Finding the pressure at which MgS (rock salt) reaches a target maximum zone-centre phonon frequency without LO shift

The aim here is to find the pressure at which the maximum zone-centre phonon frequency without LO shift of MgS (rock salt) equals 313.45 cm⁻¹ to within 5.00 cm⁻¹. The calculations use PBEsol as implemented in VASP. Calculations are available only at 0, 5, 10 and 15 GPa.

Beginning at 0 GPa, the calculation returns 244.47 cm⁻¹. A value that is too low at the extreme setting of the range leaves only one direction open. The search continued with 10 GPa and obtained 315.21 cm⁻¹. This lies within the tolerance, and the search ends after two runs. The runs, interpolated, suggest that exactly 313.45 cm⁻¹ corresponds to about 9.75 GPa.